**Finding the strain along [001] under uniaxial stress that gives Si5Ge (Imm2) a chosen band gap**

This section looks for the strain along [001] under uniaxial stress at which the band gap of Si5Ge (Imm2) comes to 0.44 eV (to within 0.01 eV). The calculations use PBEsol in GPAW. Runs are possible at 0, +1, +2 and +3 % and at no other settings.

At +1 %, the starting point, the result is 0.39 eV. The value is too low. A single run cannot tell us in which direction to move, so we try +2 % next, which gives 0.33 eV. From the last two runs, a linear estimate places the target near +0.2 %. The run at 0 %, the nearest available, yields 0.45 eV. That is close enough to the target to count, and the search ends here.